## Screening crystals with the rock-salt structure for a given lattice parameter a

The aim is to find, among 11 crystals with the rock-salt structure, one with a lattice parameter a of 4.6745 Å, within 0.0600 Å. Candidates are calculated one after the other with SevenNet-l3i5 in SevenNet. For each candidate, the mean atomic mass is known in advance. The table lists it.

```
candidate  mean atomic mass (u)
ScSe                         62
CeN                          77
GaP                          50
ScN                          29
LaSe                        109
CeC                          76
BeO                          13
InSe                         97
YSe                          84
LaTe                        133
ScP                          38
```

Previous results on crystals with the rock-salt structure indicate that the lattice parameter a is mostly larger when the mean atomic mass is higher. This trend directs the search.

The calculation for BeO comes first and yields 3.6489 Å. Too low. A crystal with a higher mean atomic mass is chosen, ScSe (62 u), and gives 5.4804 Å. A straight line through the two latest results gives a mean atomic mass of about 40 u. ScP comes nearest with 38 u, and its result is 5.3165 Å. Above target, so the next candidate is ScN, with a lower mean atomic mass of 29 u. It gives 4.5107 Å. The search ended without a match. From the results so far and the search rule, the wanted crystal should have a mean atomic mass between 29 u and 38 u. No untried candidate lies in that range. Closest result: ScN, with 4.5107 Å.